The task is to find the pressure that brings the mean nearest-neighbour distance of HgSnPb2 (Cm) to 3.09 Å, within 0.01 Å, with PBEsol calculations in the unnamed code. No settings other than 0, 1.5, 3, 4.5 and 6 GPa were accessible to the calculations.

The initial run at 0 GPa yields 3.19 Å. The value so far is too high. Since pressure usually brings the atoms closer together, the next setting is 3 GPa, which gives 3.13 Å. By a linear estimate from the last two runs, the target lies at about 5.0 GPa. The nearest setting, 4.5 GPa, yields 3.11 Å. A straight line through the last two runs reaches the target at about 6.0 GPa. The nearest available setting, 6 GPa, gives 3.09 Å. This is close enough to the target, and four runs suffice.